# The density of crystals that contain zirconium and a search for a set value

Which of 8 crystals that contain zirconium has a density of 7.985 g/cm³, within 0.300 g/cm³? We calculate the density for one candidate at a time, using LDA in VASP 6.6.1.

The table below gives the known mean atomic mass of every candidate.

| candidate | mean atomic mass (u) |
|---|---|
| ZrGeTe (P4/nmm) | 97.2 |
| ZrH (I-4m2) | 46.1 |
| Zr3SiO8 (P-43m) | 35.8 |
| ZrNi (Cmcm) | 75.0 |
| ZrRu (CsCl type) | 96.1 |
| ZrO2 (fluorite) | 41.1 |
| ZrPt3 (Cu3Au type) | 169.1 |
| ZrHg3 (Fm-3m) | 173.2 |

Among crystals that contain zirconium, a higher mean atomic mass mostly goes with a higher density. This is known from earlier results. It guided my choice.

Our first candidate is ZrH, with a calculated density of 6.001 g/cm³. The value is too low, so the next crystal needs a higher mean atomic mass. We try ZrNi (75.0 u) and get 7.913 g/cm³. This is within the tolerance. So this crystal is the one, found after two runs.